This section asks what pressure brings the volume per atom of PrO2 (fluorite) to 12.302 Å³. A tolerance of 0.040 Å³ applies, and the calculations use PBEsol in the unnamed plane-wave code. The accessible settings are limited to 0, 4, 8 and 12 GPa.

The search begins at 0 GPa, which yields 12.796 Å³. Because pressure lowers the volume per atom, the search can respond to a value that is too high in a definite way. It continues with 4 GPa. That run gives 12.537 Å³.

A straight line through the last two runs reaches the target at about 7.6 GPa. The nearest available setting is 8 GPa, which gives 12.303 Å³. This result is within the tolerance. No further run is needed.